The task is to identify which of 13 point defects in crystals that contain arsenic reaches a change in volume per atom of -0.58 % within 0.10 %. Calculations with PBEsol in GPAW 26.7.0 treat one candidate at a time.

Earlier calculations provide the distance to the site's neighbours for all candidates. These values are collected below.

```
candidate	crystal structure	defect	mean distance to neighbours (Å)
MgSiAs2	I-42d	Ga-doped, cell of 32 atoms	2.4491
AlInAsP	Pmm2	12.5% Pb	2.7172
Al4As2PN	Cm	Sb-doped, cell of 32 atoms	2.5758
GaAl3As4	P-43m	Zn-doped, cell of 32 atoms	2.4388
AlAs	wurtzite	5.56% Ge	2.5181
Ga4In2SbAs5	P3m1	6.67% Si	2.4249
Li2Fe2AsP	P4mm	12.5% Mg	2.7609
GaB2As3	P3m1	C-doped, cell of 24 atoms	2.1326
GaAlAs2	P3m1	Zn-doped, −0.8% biaxial strain in the (0001) plane, cell of 36 atoms	2.4232
AlInAs2	R3m	Sn-doped, cell of 32 atoms	2.6788
Ga3AgAs2Se2	P-4m2	Ca-doped, cell of 32 atoms	2.7891
AlGa2In3As6	P3m1	Te-doped, cell of 36 atoms	2.7889
AlGa2As3	P3m1	Hg-doped, cell of 36 atoms	2.5870
```

Earlier results for point defects in crystals that contain arsenic show that those with a larger distance to the site's neighbours mostly have a larger change in volume per atom. This guides the choice of candidates.

For Hg-doped AlGa2As3, the first candidate, the calculation gives 0.98 %. To bring the value down, the next candidate is Zn-doped GaAlAs2, with a smaller distance to the site's neighbours of 2.4232 Å. Its result is 0.18 %. Too high a value calls for a smaller distance to the site's neighbours, so C-doped GaB2As3 (2.1326 Å) follows. It gives -0.57 %. This crystal fulfils the condition, which concludes the search.